**A target volume per atom among crystals of two elements**

Which of these 14 crystals of two elements has a volume per atom of 16.8 Å³, within 0.6 Å³? We find out by calculating one candidate after another with PBE in VASP 6.6.1.

The mean atomic mass of every candidate is already known:

```
candidate     structure  mean atomic mass (u)
Si5Te             F-43m                  44.7
Ti4H             P6/mmm                  38.5
SeS                  C2                  55.5
Cd6Te            P4/mmm                 114.6
Ta2Al5             R-3m                  71.0
BeH4             P4/mmm                   2.6
Y2Os       antifluorite                 122.7
Sr2Tl3            Pm-3m                 157.7
In2S             P4/mmm                  87.2
MnAl2          fluorite                  36.3
Mo2Te      antifluorite                 106.5
MnSb          NiAs type                  88.3
Be6S              Im-3m                  12.3
TaSi2               R3m                  79.0
```

Earlier results for crystals of two elements show that those with a higher mean atomic mass mostly have a larger volume per atom. That guides the choice here. First candidate: TaSi2. Its volume per atom comes out at 19.5 Å³. The result is above the target, so we move to a lower mean atomic mass. Ta2Al5 has 71.0 u and gives 16.6 Å³. That settles it. This crystal is the one looked for.